We searched for the share of C replaced by Si that brings the density of C (diamond) to 3.307 g/cm³ within 0.040 g/cm³, using PET-OMat-S in UPET 0.3.1. Runs are available only at 0, 25, 50, 87.5 and 100 %.

The run at 87.5 % comes first and gives 2.471 g/cm³. Since the value is too low and one run leaves the direction open, we test 50 % and get 3.178 g/cm³. Still short of the target after the last step, we go further to 25 %, which yields 3.286 g/cm³. This lies close enough to the target of 3.307 g/cm³, and the search is complete after three runs.